Tuning the transverse strain of HgCdTe2 (P-4m2) by strain along [100] under uniaxial stress

Calculations with PBEsol, done in VASP, are used to find the strain along [100] under uniaxial stress at which the transverse strain of HgCdTe2 (P-4m2) comes to 0.7 %, within a tolerance of 0.1 %. For reference, the available settings are -2, -1, +1 and +2 %, and no others.

We begin at +2 %, which gives -0.7 %. A value that is too low calls for a change of setting, and a crystal that is stretched in one direction usually shrinks across it. The next choice is +1 %, with a result of -0.4 %. A straight line through the last two runs reaches the target at about -2.7 %. The nearest available setting is -2 %, which gives 0.7 %. With this, the target of 0.7 % is reached within the tolerance, and no further runs are needed.